Problem: determine the biaxial strain in its plane that gives WSe2 (single layer) an ionisation energy of 5.392 eV ± 0.007 eV. Method: r2SCAN, as run in VASP. Only the settings -1, 0, +1 and +2 % can be computed.

At 0 %, the starting point, the result is 5.339 eV.
This is too low. One run does not show which direction to take, so a second run is made at -1 %, giving 5.293 eV.
A straight line through the last two runs reaches the target at about +1.2 %. The nearest available setting is +1 %, which gives 5.388 eV.
This meets the target of 5.392 eV within the tolerance. The search is complete.